Among 10 crystals of space group R3m, a crystal with a minimum direct gap of 1.54 eV, within 0.08 eV, was sought. Candidates were calculated one after another using HSE06+D3(BJ) in VASP. These calculations started from structures that had already been relaxed with PBEsol.

The candidates and their known mean atomic mass were as follows.

```
candidate    mean atomic mass (u)
GaInAs2                      83.6
InAlSb2                      96.3
Al3InAs4                     61.9
GaInSb2                     107.0
Al2AsP                       40.0
In2AsP                       83.9
CdHgTeSe                    129.9
GaAl3As4                     56.3
Cs3Rb5O4                     74.2
Al3In2As2P3                  55.3
```

In earlier results for crystals of space group R3m, a smaller minimum direct gap was mostly found where the mean atomic mass was higher. This trend guided the search.

Al3In2As2P3 was calculated first and gave 2.34 eV. To bring the value down toward the target, Cs3Rb5O4 was taken next for its higher mean atomic mass of 74.2 u. The result was 1.54 eV. The tolerance was met with this crystal, and the search ended.